## Finding a crystal with a given density among crystals that contain tin

Of 11 crystals that contain tin, which reaches a density of 6.4 g/cm³ (tolerance 0.2 g/cm³)? Each candidate is calculated in turn with PET-MAD-S 1.6 in UPET. Known in advance for all candidates: the mean atomic mass.

```
candidate   structure  mean atomic mass (u)
AuPdSn6Bi2         P2                 143.4
SnPbO2           Imma                  89.5
Si4Ge3Sn         P3m1                  56.1
GeSnBi2Te5         Cm                 138.6
Si3GeSnC3        Pmm2                  39.0
Cd2GeSnAs4        I-4                  89.5
Ge2SnTe3        P-3m1                 107.8
SnSiO4          F-43m                  35.1
SiGe3Sn4         P3m1                  90.1
Sn3As4         P6_3/m                  93.7
HfSiSn2O8         R3m                  47.7
```

The choice of candidate relies on earlier results for crystals that contain tin, in which a higher mean atomic mass mostly came with a higher density.

Run 1: Si3GeSnC3. Result 4.8 g/cm³. Being below the target, this result points to a crystal with a higher mean atomic mass. Si4Ge3Sn, whose mean atomic mass is 56.1 u, gives 4.1 g/cm³. Si4Ge3Sn does not follow the rule of thumb: its result is further from the target. Other factors besides the mean atomic mass play a part. A higher mean atomic mass should raise the result. Candidate Ge2SnTe3 (107.8 u) gives 6.3 g/cm³. This crystal is the one sought. Search complete.